## Finding the share of Se replaced by S at which Zn2AlAgSe4 (I-42m) reaches a target longitudinal speed of sound

Using PBEsol in the unnamed code, we search for the share of Se replaced by S at which the longitudinal speed of sound of Zn2AlAgSe4 (I-42m) equals 4.46 km/s within 0.05 km/s. The settings you can choose from are 0, 25, 50, 75 and 100 %, and nothing in between can be run.

Starting at 100 %, we obtain 5.29 km/s.

Our first run sat at the end of the range of settings, and its value came out too high. Only settings on one side remain, so we try 50 % next, which gives 4.70 km/s.

From a straight line through the last two points, the target should lie near 30 %. The closest setting we can use is 25 %, and there the result is 4.47 km/s.

We are within the tolerance now, so the search stops here after three runs.